For Ag (P6_3/mmc), the biaxial strain in the (0001) plane is changed until the basal-plane Drude plasma energy comes to 9.030 eV, within 0.020 eV. Method: PBEsol. Program: VASP. Runs are available only at -4.5, -3, -1.5 and 0 %.

The search starts at -3 %. The result is 9.298 eV. That is too high. One run does not show which way to go. A second run is made at 0 %. It gives 9.020 eV. This meets the target of 9.030 eV. No further runs. Exactly 9.030 eV would lie at about -0.11 %, interpolated between runs.